The question for MoN (NiAs type) is at which strain along [0001] under uniaxial stress its density reaches 9.25 g/cm³, within 0.01 g/cm³. We answer it with PBE calculations in Quantum ESPRESSO 7.5. It is worth keeping in mind that the runs are limited to a fixed set of settings, namely -4.5, -3, -1.5 and 0 %.

A first calculation at 0 % yields 9.09 g/cm³. Our current result is too low. We know from physics that stretching a crystal usually lowers its density. This points to -1.5 % as the next setting, and the calculation gives 9.15 g/cm³. A straight line through the last two runs reaches the target at about -4.0 %. The nearest setting available is -4.5 %, which gives 9.25 g/cm³. This is within the tolerance of the target, so the search ends here.